To find a crystal among 9 crystals that contain arsenic with a bulk modulus of 104.14 GPa (within 2.00 GPa), I calculated candidates one at a time using PBEsol in the unnamed code.

Based on earlier calculations, the candidates have the following volume per atom:

```
candidate,structure,volume per atom (Å³)
AlGa5As2P4,P3m1,21.2
GaIn3As2N2,P-4m2,19.9
Al2In4As3P3,Cm,24.9
K2ZnHgAs2,P-6m2,27.9
AlGa2Sb2As,C222_1,26.6
Al5SbAsP3,R3m,22.5
GaInAsN,Pmc2_1,18.5
GaAlAs2,P-4m2,22.8
Al2B4Sb2AsP3,Cm,16.9
```

Going by earlier results for crystals that contain arsenic, those with a larger volume per atom mostly have a lower bulk modulus. This guides which one to try.

For GaIn3As2N2, the first candidate, the calculation gives 87.38 GPa. Too low. Moving to a smaller volume per atom, the next candidate is Al2B4Sb2AsP3 at 16.9 Å³, giving 104.53 GPa. This crystal matches 104.14 GPa within tolerance, which ends the search.